The search concerns Hf3Te2 (I4/mmm) and asks which biaxial strain in the (001) plane brings its density of states near the Fermi level to 0.63 states/eV per atom, within 0.01 states/eV per atom. The answer is obtained from rVV10 calculations in the unnamed plane-wave code. Calculations are available only at -1.2, 0, +1.2 and +2.4 %.

At +1.2 %, the starting point, the calculation gives 0.59 states/eV per atom. The value lies below the target, but with only one point the direction in which to proceed is undetermined. A run at +2.4 % gives 0.63 states/eV per atom. This is within the tolerance of the target, and the search ends here.